### Finding the pressure that gives AlMo3 (Pm-3n) a wanted density

The task: find the pressure at which AlMo3 (Pm-3n) has a density of 8.70 g/cm³, to within 0.02 g/cm³. Each run is a MACE-MPA-0 calculation in MACE 0.3.16. Keep in mind that runs can be done at 0, 3, 6 and 12 GPa and nowhere in between.

At 0 GPa, the first result is 8.53 g/cm³. So far the result is too low. We know that pressure raises the density, so we move to 6 GPa and get 8.71 g/cm³. This is within the tolerance, so the search stops here. For exactly 8.70 g/cm³, interpolation between the runs gives about 5.67 GPa.